A target effective electron mass among crystals that contain zirconium

Target: an effective electron mass of 0.30 mₑ, within 0.02 mₑ. Candidates: 10 crystals that contain zirconium. Each is calculated in turn with PBEsol in VASP 6.6.1. The table lists the minimum direct gap of each candidate, taken from earlier calculations.

| candidate | minimum direct gap (eV) |
|---|---|
| ZrSiO4 (I4_1/amd) | 4.95 |
| ZrSnPb2O6 (R3m) | 2.95 |
| Ca3ZrSn2O9 (Cmmm) | 2.87 |
| Zr2SiGeO8 (Pm) | 2.32 |
| Ba3Zr2SnO9 (P4/mmm) | 2.96 |
| ZrHf3Se8 (I-42m) | 0.69 |
| ZrPbN2 (P4/nmm) | 0.61 |
| ZrSn3O6 (P4/mmm) | 1.72 |
| ZrZnCu2Se4 (I-42m) | 0.78 |
| KZr2AlO6 (Pmmm) | 2.33 |

In earlier results for crystals that contain zirconium, minimum direct gap and effective electron mass mostly rise together. A candidate with a larger minimum direct gap is therefore expected to have a larger effective electron mass.

The first candidate is ZrSnPb2O6, with an effective electron mass of 0.35 mₑ.

The last result is too high. A smaller minimum direct gap points to Ca3ZrSn2O9 (2.87 eV), which gives 0.31 mₑ.

The result lies within the tolerance, so this is the crystal being sought.